Calculations with PBE in SIESTA 5.4.2 are carried out on 14 crystals of four elements, one at a time, to find one with a shear modulus of 74.80 GPa, within 3.00 GPa.

Earlier calculations provide the volume per atom for every candidate, as summarised in the following table.

```
candidate           volume per atom (Å³)
RbLaSeO (Pmm2)                      32.3
Cs2ScInBr6 (Fm-3m)                  38.4
NbAlCoRu (P4mm)                     14.1
MgHf2ZnO6 (R3)                      11.8
Mg3TeSeS (Imm2)                     28.4
Na2LiAlF6 (Fm-3m)                   11.1
Zn4TeSeS2 (P3m1)                    23.1
Sc2AlInO6 (R3)                      11.5
Cs4MnCoS4 (I222)                    32.1
InCdS2Br (C2/m)                     25.1
ZnCdHg2Te4 (I-42m)                  33.9
ZrHfCd2O6 (R3)                      13.7
Ba2TaAlO6 (Fm-3m)                   13.0
NaLiSiH6 (F-43m)                    10.0
```

Previous calculations on crystals of four elements show a tendency for the shear modulus to be lower when the volume per atom is larger. This tendency informs the choice of the next candidate.

For Ba2TaAlO6, the first crystal considered, the calculation gives 100.42 GPa.

As the result is too high, a candidate with a larger volume per atom is taken next. For Zn4TeSeS2 (23.1 Å³), the calculation gives 23.71 GPa.

A straight line through the last two results places the target at a volume per atom of about 16.4 Å³. Of the remaining candidates, NbAlCoRu comes closest, at 14.1 Å³, and gives 76.21 GPa.

The value agrees with the target of 74.80 GPa within the tolerance, so this crystal is the one being looked for.